For ZrTiO4 (P2_1/m), we search for the pressure that brings the band gap to 2.919 eV, allowing a deviation of 0.010 eV. All runs use PBE in GPAW. Only the following settings are available for runs: 0, 2.5, 5 and 10 GPa.

The run at 10 GPa comes first and gives 2.955 eV. The result at the extreme setting exceeds the target, which leaves settings on a single side. Of these, 5 GPa is the next to run, and it returns 2.892 eV. No setting meets the target of 2.919 eV. Its value lies between the results for the neighbouring settings 5 GPa and 10 GPa, but both miss the tolerance. The nearer one is 5 GPa, which gives 2.892 eV. Interpolating linearly between them, the target would be reached at about 7.1 GPa.